Take WSiGe (Cm). We change its biaxial strain in the (001) plane until the mean nearest-neighbour distance is 2.639 Å, within 0.001 Å. The calculations are PBE, done in GPAW 26.7.0. There are runs at -1, 0, +1 and +2 %. Those are the only settings we can use.

The search begins at 0 %, which gives 2.628 Å. The value came out too low. What we know is that stretching a crystal usually moves its atoms apart. So +2 % is the sensible next step. It gives 2.647 Å. Draw a straight line through the last two runs. It hits the target at about +1.2 %. The nearest setting we can use is +1 %, and it gives 2.639 Å. This meets the target 2.639 Å within the tolerance. No more runs are needed.